One candidate at a time, PET-OMat-S calculations in UPET 0.3.1 give the elastic constant C11 of 13 crystals that contain zirconium, until one reaches 115 GPa within 10 GPa. Earlier calculations provide the volumes per atom below for the candidates.

```
candidate          volume per atom (Å³)
ZrHf4CN4 (R3m)                     11.9
ZrRu (CsCl type)                   17.5
Zr2Fe8WMo (P3m1)                   13.2
BaZrPCl (R3m)                      25.8
ZrTa2N3 (P-3m1)                    11.2
ZrWS8 (P422)                       19.0
Zr2Ta3 (R-3m)                      19.8
ZrTiCrC (P-6m2)                    14.5
Zr2Hf3N5 (R-3m)                    11.8
NaLiZr4O8 (F-43m)                  13.8
ZrMn2Ru4Mo (R-3m)                  15.0
ZrTaSiC (R3m)                      15.1
ZrTi5N6 (P-3m1)                    10.0
```

Among crystals that contain zirconium, a larger volume per atom has mostly gone with a lower elastic constant C11 in earlier results. The search uses this as a guide.

1. The search begins with ZrHf4CN4, at 429 GPa.
2. This is too high, so a crystal with a larger volume per atom is next: Zr2Ta3, at 19.8 Å³. It gives 164 GPa.
3. The result is too high. Next is BaZrPCl, whose volume per atom is larger (25.8 Å³), giving 70 GPa.

Of the values computed in three runs, the one for BaZrPCl (70 GPa) came closest. By those results and the search rule, the wanted crystal should have a volume per atom between 19.8 Å³ and 25.8 Å³. No untried candidate falls there, so the search ends without a result.